The task is to identify which of 10 crystals that contain zinc has a mean nearest-neighbour distance of 2.6021 Å, within 0.0200 Å. The mean nearest-neighbour distance is calculated for one candidate at a time with PET-MAD-S 1.6 in UPET 0.3.1.

Each candidate is listed below together with its known mean atomic mass.

```
candidate       structure  mean atomic mass (u)
Zn2CdS3                R3                 56.56
ZnSn5BiAsP2          Amm2                100.48
SrCa3Zn2As4          Amm2                 63.83
ZnHg3Se4             Amm2                122.88
Zn3Be2SeS4            R3m                 42.14
MgZn2CdSe4          P-42m                 72.92
ZnCdCl4               I-4                 53.27
MgZnCd6Hg2Te10         Pm                122.07
SrCa3Zn2N4           Amm2                 39.46
SrCa3Zn2P4           Amm2                 46.25
```

Previous results for crystals that contain zinc suggest that a higher mean atomic mass is mostly accompanied by a larger mean nearest-neighbour distance. The next candidate is chosen on this basis.

The first candidate is MgZn2CdSe4, whose mean nearest-neighbour distance comes out as 2.5033 Å. To raise the result, the next crystal has a higher mean atomic mass: ZnSn5BiAsP2, at 100.48 u. Its calculation gives 2.5974 Å. The search is therefore complete, with this crystal as the result after two runs.